For AlGa2In2Sb5 (Imm2), the biaxial strain in the (001) plane is sought at which the density comes to 5.014 g/cm³ (within 0.020 g/cm³). Calculations with PBE in GPAW 26.7.0 were used for this. Apart from -3, -1.5, 0, +1.5 and +3 %, no settings are accessible to the runs.

At 0 %, a value of 5.167 g/cm³ is obtained. The value so far is too high. Since stretching a crystal usually lowers its density, the next run uses +1.5 %, which gives 5.091 g/cm³. A straight line through the last two runs reaches the target at about +3.0 %. The nearest available setting is +3 %, which gives 5.019 g/cm³. With this, the tolerance is satisfied and the search was stopped.